Finding the strain along [001] under uniaxial stress that gives NbMo5N6 (C2/m) a chosen uniaxial stress

The question now is at which strain along [001] under uniaxial stress the uniaxial stress of NbMo5N6 (C2/m) reaches -21.415 GPa, to within 2.000 GPa. I answer it with PBEsol calculations in VASP. Runs are possible at -3, -1.5, +1.5 and +3 %, and at no other settings.

To start, I take +1.5 % and get 9.460 GPa. The value so far is too high. Since more stretching needs more tensile stress, I move to -1.5 %, which gives -10.596 GPa.

A linear estimate based on the last two runs points to about -3.1 %. At -3 %, the nearest available setting, the result is -21.948 GPa. This is near enough to -21.415 GPa, and the search is finished.